Determination of the strain along [001] under uniaxial stress at which TaAl2Ni (I-4m2) attains a specified density

For TaAl2Ni (I-4m2), the strain along [001] under uniaxial stress is to be found at which the density equals 8.27 g/cm³ within 0.01 g/cm³. Runs are made with PBE in VASP 6.6.1. Calculations are available only at the settings -4.5, -3, -1.5 and 0 %.

The initial run is carried out at 0 % and gives 8.23 g/cm³. Because stretching a crystal usually lowers its density, a value that is too low indicates on which side the search should continue. Accordingly, -3 % is tried next, and 8.31 g/cm³ is obtained.

From a straight line through the two latest points, the target is expected at about -1.5 %. A run at -1.5 %, the nearest possible setting, gives 8.27 g/cm³. The tolerance is met, and no further runs are needed. In all, three runs were made.